**WC (WC type): adjusting the biaxial strain in the (0001) plane to reach a set minimum optical phonon frequency**

Problem: at which biaxial strain in the (0001) plane does the minimum optical phonon frequency of WC (WC type) reach 557.02 cm⁻¹, within 2.00 cm⁻¹? We answer this with PBEsol calculations in GPAW. Calculations are available only at the following settings: 0, +1, +2 and +3 %.

A first calculation at +1 % returns 581.46 cm⁻¹. So far the value is above the target. A second point at 0 % gives 594.44 cm⁻¹. The linear estimate from the last two runs is about +2.9 %. Taking the nearest setting, +3 %, we find 556.64 cm⁻¹. With this result inside the tolerance, the search ends after three runs.